The goal is to find which of 11 crystals that contain bromine has a band gap of 4.08 eV, within 0.20 eV. The band gap is calculated with PBE0@PBE in GPAW 26.7.0, one candidate at a time. These calculations start from structures that had already been relaxed with r2SCAN+D3(BJ). The mean atomic mass does not need to be calculated. The table lists it for every candidate.

| candidate | structure | mean atomic mass (u) |
|---|---|---|
| SbBr3 | R-3 | 90 |
| ZnCdBr2Cl2 | Cm | 68 |
| WAsBr | P6_3mc | 113 |
| Cd3Br4Cl2 | P-1 | 81 |
| BiSBr | Pnma | 107 |
| BeBr2 | Ibam | 56 |
| MoTe4Br | P-1 | 114 |
| Ag2IBr | P6_3mc | 106 |
| La2GeBr2 | R-3m | 102 |
| BiBr3 | P2_1/c | 112 |
| SiBr4 | P2_1/c | 70 |

The choice of candidate follows earlier results. For crystals that contain bromine, the band gap mostly falls as the mean atomic mass rises.

The first crystal to be calculated is BeBr2. It gives 7.30 eV. The last result is above the target. So I looked for a higher mean atomic mass. SbBr3 has a mean atomic mass of 90 u and gives 4.08 eV. The target of 4.08 eV is met within the tolerance. The search over crystals took two runs.